Problem: which of 11 crystals of three elements has a maximum zone-centre phonon frequency without LO shift of 664 cm⁻¹, within 20 cm⁻¹? The maximum zone-centre phonon frequency without LO shift is calculated with PBEsol in VASP, one candidate at a time. For each candidate, the volume per atom is already available from previous calculations:

\begin{tabular}{lrr}
\hline
candidate & structure & volume per atom (Å³) \\
\hline
Mn2SO & P2\_1/m & 13.17 \\
BaNbO3 & cubic perovskite & 13.60 \\
LiLaSi & P6\_3/mmc & 22.39 \\
Al6MoO12 & R-3 & 9.06 \\
AgSi2P3 & Imm2 & 19.10 \\
LiZrPt2 & Heusler & 15.95 \\
Ga2PtRh & P4/mmm & 14.10 \\
W3MoSi8 & Cmmm & 13.36 \\
TaNb2C3 & P-3m1 & 10.99 \\
CdHgS2 & P4/mmm & 20.09 \\
MgPbO3 & R3c & 12.10 \\
\hline
\end{tabular}

In earlier results for crystals of three elements, the volume per atom and the maximum zone-centre phonon frequency without LO shift mostly move in opposite directions: a larger volume per atom, a lower maximum zone-centre phonon frequency without LO shift. This trend guides the search among the candidates. First candidate: W3MoSi8, with 444 cm⁻¹. Since the value is below the target, we move to a smaller volume per atom and take Al6MoO12, whose volume per atom is 9.06 Å³. The result is 846 cm⁻¹. A straight line through the last two results puts the target at a volume per atom of about 11.01 Å³. Of the remaining candidates, TaNb2C3 comes nearest (10.99 Å³). It gives 665 cm⁻¹. The result is within the tolerance, so this is the crystal that was looked for.